The aim is to find the biaxial strain in the (001) plane at which CsSnBrCl2 (P4/mmm) has a minimum direct gap of 0.86 eV, to within 0.02 eV. The runs use SCAN in VASP. We can only run the calculations at 0, +1, +2 and +3 %.

Run one is at 0 %. It gives 0.69 eV. The value from the first run, made at the extreme setting, is too low. With only one direction left, we take +2 % next. The result is 0.99 eV.

A linear estimate based on the last two runs gives +1.1 %. Next is +1 %, the closest available setting, with a result of 0.85 eV. That result is close enough to the target of 0.86 eV, and we stop after three runs.